Which of 13 films with (110) faces that contain phosphorus has a surface energy of 0.621 J/m², within 0.040 J/m²? We calculated the surface energy with PBEsol in Quantum ESPRESSO 7.5, one candidate at a time. The mean nearest-neighbour distance of each candidate, known from earlier calculations, is listed in the following table.

| candidate | crystal structure | film | mean nearest-neighbour distance (Å) |
|---|---|---|---|
| WP2(110) | C2/m | 11.6 Å | 2.369 |
| BP(110) | zinc blende | 16.0 Å | 1.937 |
| ScPO4(110) | I4_1/amd | 9.3 Å | 1.644 |
| BaLi4P2(110) | I4_1/amd | 4.9 Å | 2.452 |
| SnP(110) | I4mm | 10.8 Å | 2.623 |
| ZnSnP2(110) | I-42d | 7.9 Å | 2.375 |
| SrCaPCl(110) | P4/mmm | 6.1 Å | 2.848 |
| YPbPS(110) | P4/mmm | 11.5 Å | 2.786 |
| InP(110) | zinc blende | 12.5 Å | 2.524 |
| Mg2P2O7(110) | C2/m | 10.0 Å | 1.626 |
| GaInP2(110) | I-42d | 8.0 Å | 2.382 |
| AlPO4(110) | C222_1 | 10.2 Å | 1.578 |
| Al2AsP(110) | Pmn2_1 | 10.2 Å | 2.355 |

Among films with (110) faces that contain phosphorus, a larger mean nearest-neighbour distance has mostly been found together with a lower surface energy in earlier results, and the selection of candidates was guided accordingly.

1. The calculation for GaInP2(110), taken first, gives 0.763 J/m².
2. With the value above the target, the search moved to InP(110), a crystal with a larger mean nearest-neighbour distance (2.524 Å), which gives 0.690 J/m².
3. A straight line through the two most recent results meets the target at a mean nearest-neighbour distance near 2.658 Å. The nearest remaining candidate, SnP(110) with 2.623 Å, gives 0.605 J/m².

With the tolerance met, this crystal is identified as the one sought.